## Search over biaxial strain in the (001) plane for a chosen density of HfN (rock salt)

The target is a density of 13.947 g/cm³ for HfN (rock salt), with a tolerance of 0.030 g/cm³. The setting varied is the biaxial strain in the (001) plane. Each run uses revPBE in the unnamed code. Calculations are available only at -2.4, -1.6, -0.8 and 0 %.

Run 1 is at −1.6 % and gives 13.766 g/cm³.

A result that is too low calls for a change of setting. The change is chosen because stretching a crystal usually lowers its density. −2.4 % is taken next. It yields 13.947 g/cm³.

The tolerance is met. The search took two runs in total.